Finding the share of Sc replaced by Y that gives Sc2AsTe (R-3m) a chosen lattice parameter b

Suppose we need the lattice parameter b of Sc2AsTe (R-3m) to be 4.0834 Å, within 0.0100 Å. We find the share of Sc replaced by Y that achieves this by calculating with HSE06 in the unnamed code at one setting after another. Only a fixed set of settings is available for the runs, namely 0, 33.3, 50, 83.3 and 100 %.

A first run at 33.3 % returns 4.0436 Å. The value is below the target. With only one point we cannot yet say in which direction to move, so we try 0 % next and get 3.9644 Å. From a linear estimate based on the last two runs, about 50 % should reach the target. The closest setting available is 50 %, giving 4.0820 Å. The value is within the tolerance, which completes the search after three runs.